# Crystals of space group Pm with a prescribed minimum direct gap

Problem: which of 13 crystals of space group Pm has a minimum direct gap of 6.0 eV, within 0.1 eV? The minimum direct gap is calculated with GLLB-SC in GPAW 26.7.0, one candidate at a time. The geometries come from an earlier relaxation with PBEsol. For each candidate, the mean atomic mass is already available:

\begin{tabular}{lr}
\hline
candidate & mean atomic mass (u) \\
\hline
Al3InN4 & 31.47 \\
AlGaAsP & 50.65 \\
Hf5GeN8 & 76.94 \\
Al3GaO6 & 24.67 \\
Si7SnC8 & 25.71 \\
Si9Ge7 & 47.57 \\
Mg2ZnCdS4 & 44.33 \\
BiSbTe2S & 123.60 \\
WSiO5 & 41.70 \\
Al2GaInN4 & 36.82 \\
Zr2SiN4 & 38.08 \\
Ge5SnSe6 & 79.64 \\
Al4AsP3 & 34.47 \\
\hline
\end{tabular}

Within crystals of space group Pm, earlier results show that candidates with a higher mean atomic mass mostly have a smaller minimum direct gap. The next candidate is chosen accordingly. The first candidate is Zr2SiN4. Its minimum direct gap comes out at 3.9 eV. The last result is too low, so the next candidate has a lower mean atomic mass: Si7SnC8, with 25.71 u. It gives 2.8 eV. The rule of thumb fails for Si7SnC8, whose result moved away from the target. So the mean atomic mass is not sufficient as a guide, and the search proceeds. To raise the result, Al3GaO6 is taken next, with a lower mean atomic mass of 24.67 u. It gives 6.0 eV. This crystal meets the target 6.0 eV within the tolerance, so it is the one sought. The search ends after three runs.